This search looks for the biaxial strain in its plane at which the band gap of Sn2TeSe (single layer) comes to 1.010 eV, within 0.020 eV, using HSE12s in VASP. The crystal structures come from a prior relaxation with HSE06. We can run calculations only at -1, 0, +1 and +2 %.

The first run, at 0 %, gives 1.179 eV. This is too high, and one run does not show which way to move, so the second run goes to +2 %. It gives 1.383 eV.

The last two runs, joined by a straight line, point to roughly -1.7 %. At -1 %, the nearest available setting, the result is 1.007 eV. That is within the tolerance, which ends the search after three runs.